## Which of the crystals that contain bismuth has the formation energy we want

Out of 12 crystals that contain bismuth, we want the one with a formation energy of −1.012 eV/atom, give or take 0.100 eV/atom. Each candidate gets its own PBE run in GPAW 26.7.0. What we know going in is the mean atomic mass of every candidate:

| candidate | structure | mean atomic mass (u) |
|---|---|---|
| CsBiO2 | R-3m | 93.5 |
| Hg3BiAs | Cmme | 177.1 |
| CoAg2Bi | Heusler | 120.9 |
| GeBi2Te2Se2 | Imm2 | 129.1 |
| Mg2Bi | P-6m2 | 85.9 |
| Cr3Fe3Bi2 | P-6m2 | 92.7 |
| Ba2TaBiS6 | Fm-3m | 85.7 |
| GaCd6Bi | R-3m | 119.1 |
| ScAlBi2O6 | P4/mmm | 58.6 |
| Ca2NbBiO6 | P4/mmm | 47.8 |
| Sr2TiBiSe6 | P4/mmm | 90.6 |
| Sc3BiO6 | R3 | 44.0 |

Earlier results on crystals that contain bismuth tell us something. Mean atomic masses and formation energies mostly rise together there. A higher mean atomic mass points to a higher formation energy. That guides the search.

The first run is Mg2Bi, and it gives −0.009 eV/atom. Above target. Next is Ca2NbBiO6, whose mean atomic mass is lower, at 47.8 u. We get −2.100 eV/atom. From the last two points, a straight line gives a mean atomic mass of roughly 67.6 u. ScAlBi2O6 is closest among the rest, at 58.6 u. We get −1.973 eV/atom. The value is too low, so we move to a higher mean atomic mass. We take Ba2TaBiS6 (85.7 u) and get −1.195 eV/atom. Here is where the search stands after four runs. Going by the results and the rule that guided us, the crystal we want should have a mean atomic mass between 85.7 u and 85.9 u. No candidate left to try sits in that window. The closest result was for Ba2TaBiS6, with −1.195 eV/atom.